Search over biaxial strain in the (11-20) plane for the volume per atom of Sn (P6_3/mmc)

At which biaxial strain in the (11-20) plane does Sn (P6_3/mmc) have a volume per atom of 34.1 Å³, within 0.1 Å³? To be answered by PBEsol calculations in GPAW 26.7.0. Runs are available only at -3, -2, -1 and 0 %.

Run 1, at 0 %: 34.6 Å³. The result is too high, and stretching a crystal usually gives it more volume. That points to -2 %, which was run next and gives 33.7 Å³. A line through the last two results gives about -1.1 %. Nearest setting is -1 %, result 34.2 Å³. This is within the tolerance around the target of 34.1 Å³, so the search ends here after three runs.